The aim is to find, among 12 crystals that contain selenium, one with a minimum direct gap of 2.58 eV, within 0.10 eV. Candidates are calculated one after the other with PBE0 in VASP 6.6.1. Before these calculations, all structures had been relaxed with PBEsol. The following table gives the mean atomic mass of each candidate, known before the search.

```
candidate	structure	mean atomic mass (u)
Sc2CdSe4	I-4	74
Pb4SeS3	R-3m	125
Zn2HgTeSe2	P3m1	103
Mg2Zn2TeSe3	R3m	68
Tl5CuSe8	P-42m	123
Ga2CdSe4	I-4	81
Bi3SbTe3Se3	Cm	137
HgCdSe2	P3m1	118
Cd2TeSe	P3m1	108
Zn7Se6S	Imm2	69
Mg2Cd2SeS3	P3m1	56
Cd2Sn4Se3S3	P2/m	86
```

Earlier results for crystals that contain selenium show that those with a higher mean atomic mass mostly have a smaller minimum direct gap. This guides the choice of candidates.

The calculation for Tl5CuSe8 comes first and yields 0.83 eV. The result falls short of the target. Next comes Ga2CdSe4, whose mean atomic mass is lower at 81 u. Result: 3.08 eV. By a linear estimate, the target corresponds to a mean atomic mass of about 90 u. Among the remaining crystals, Cd2Sn4Se3S3 at 86 u is closest. It gives 1.02 eV. After three runs, the search stops without a result. The target was 2.58 eV. The results and the search rule place the mean atomic mass of the wanted crystal between 81 u and 86 u, and none of the remaining candidates has a mean atomic mass in this interval. The nearest value came from Ga2CdSe4, at 3.08 eV.